Here the task is to find which strain along [111] under uniaxial stress gives ZnS (zinc blende) a band gap of 3.02 eV, within 0.01 eV, and HSE06 calculations in PySCF do the work. The starting point is a set of structures relaxed with PBEsol, a different method from the one behind these results. What we have to work with is a fixed set of settings, namely 0, +0.8, +1.6 and +2.4 %.

Our opening run at 0 % yields 3.16 eV. The first run lay at the limit of the available settings, and its value is too high. Of the settings left, +1.6 % is taken next. The result is 3.07 eV. Following a straight line through the last two results lands us near +2.49 %. Running at the closest setting, +2.4 %, we get 3.02 eV. This lands close enough to 3.02 eV, so we are done after three runs.

Below, the runs we just went through are gathered into a single table, kept in the order they were done.

| strain (%) | band gap (eV) |
|---|---|
| 0 | 3.16 |
| 1.6 | 3.07 |
| 2.4 | 3.02 |